Which strain along [100] under uniaxial stress gives Ti2CO2 (I-4m2) a minimum optical phonon frequency of 167.8 cm⁻¹, to within 0.5 cm⁻¹? Calculations with PET-MAD-S 1.6 in UPET are used to find out. Consider only 0, +1, +2 and +3 %, since runs at any other setting are not possible here.

A first calculation at 0 % gives 170.8 cm⁻¹. At the outermost setting the value is too high. The remaining candidates all lie on one side, and the next is +1 %. This run gives 167.9 cm⁻¹. The tolerance is satisfied, and the search is complete.